Target: density of 10.0 g/cm³ ± 0.5 g/cm³ among 14 crystals of two elements. Candidates are calculated one by one with PBEsol in ABINIT 10.8.3.

Known mean atomic mass of each candidate:

| candidate | structure | mean atomic mass (u) |
|---|---|---|
| Ta4Al3 | P6/mmm | 114.96 |
| TaW2 | I4/mmm | 182.88 |
| YMg3 | Fm-3m | 40.46 |
| KF | rock salt | 29.05 |
| SnO2 | rutile | 50.24 |
| LuS | rock salt | 103.52 |
| CdAg | CsCl type | 110.14 |
| LuAg | CsCl type | 141.42 |
| Cu7Pd | Fm-3m | 68.91 |
| SnSe2 | I-42d | 92.22 |
| WN | wurtzite | 98.92 |
| LiAg | WC type | 57.41 |
| PbSe | zinc blende | 143.09 |
| GaO | Immm | 42.86 |

In earlier results for crystals of two elements, mean atomic mass and density mostly rise together: a higher mean atomic mass goes with a higher density. The next candidate is chosen on that basis. Run 1, WN: 14.2 g/cm³. Above target. Next is LiAg, with a lower mean atomic mass of 57.41 u: 6.0 g/cm³. A linear estimate puts the target at a mean atomic mass of about 77.66 u. Cu7Pd comes nearest with 68.91 u and yields 9.7 g/cm³. This crystal is the one that was looked for, and the search ends.